Screening crystals that contain sulfur for a chosen value of the quasiparticle mass enhancement

To find which of 14 crystals that contain sulfur reaches a quasiparticle mass enhancement of 1.038 within 0.020, the candidates are calculated one by one with PBEsol+DMFT in w2dynamics. All calculations start from structures relaxed earlier with r2SCAN. The calculations assume a paramagnet at 600 K. Values of the maximum instantaneous d-shell moment, known from earlier calculations, are collected below for all candidates.

```
candidate    structure  max. instantaneous moment of a d shell (μB)
Ti5S4             I4/m                                        1.623
NbS           P6_3/mmc                                        1.771
CuS             P6_3mc                                        0.557
TiV3S8            Immm                                        1.871
Nb2SeS            Pmm2                                        1.728
TiS            WC type                                        1.580
Ti5SeS3             Cm                                        1.636
RuS2            rutile                                        1.472
Cu3SbS4             P1                                        0.417
CuS        zinc blende                                        0.557
Cu3SbS4           Amm2                                        0.370
Zr2V2SeS7           Cm                                        1.930
ZnCuS2            P3m1                                        0.326
NbS             I4_1md                                        1.707
```

As earlier results for crystals that contain sulfur show, those with a larger maximum instantaneous d-shell moment tend to have a larger quasiparticle mass enhancement, which serves as a guide in choosing candidates. A first calculation for TiV3S8 yields 1.406. Since the value is too high, a crystal with a smaller maximum instantaneous d-shell moment is chosen next. This is CuS (P6_3mc), with 0.557 μB, and it gives 1.041. CuS (P6_3mc) meets the target with 1.041, after two runs.